Using MACE-MPA-0 in MACE 0.3.16, I searched for the share of Ti replaced by Zr at which TiAl (P4/mmm) has a lattice parameter c of 4.0844 Å, to within 0.0030 Å. The available runs cover 0, 6.25, 12.5 and 25 % and nothing in between.

I start at 12.5 % and get 4.1137 Å.

The result lies above the target. I do not yet know which way to go, so I try 0 %, which gives 4.0824 Å. That is within the tolerance, so I ended the search here after two runs.